Using MACE with MACE-MPA-0, we locate the biaxial strain in the (0001) plane at which CoNiRuSi6 (P3m1) reaches a density of 5.236 g/cm³ to within 0.007 g/cm³. The available settings are limited to -1.5, -0.75, 0, +0.75 and +1.5 %.

The first run, at 0 %, gives 5.171 g/cm³.

We know that stretching a crystal usually lowers its density. As the present value is too low, the search continues with -0.75 % and obtains 5.204 g/cm³.

From a straight line through the two most recent runs, the target lies at roughly -1.48 %. At -1.5 %, the closest available setting, we find 5.235 g/cm³.

This lies within the tolerance of the target, and the search ends here.